We want the strain along [1-100] under uniaxial stress at which SiC (wurtzite) has a volume per atom of 10.07 Å³, to within 0.01 Å³. The runs below use LDA in GPAW. For this question, the choice is limited to -3, -2, -1 and 0 %, since those are the only settings at which runs are possible.

Run 1 is at −1 % and yields 10.14 Å³. At this point the result is too high. It is known that stretching a crystal usually gives it more volume. Following that, the next run uses −2 %, and the value there is 10.07 Å³. This falls inside the tolerance, so no further runs are needed. In total the search took two runs.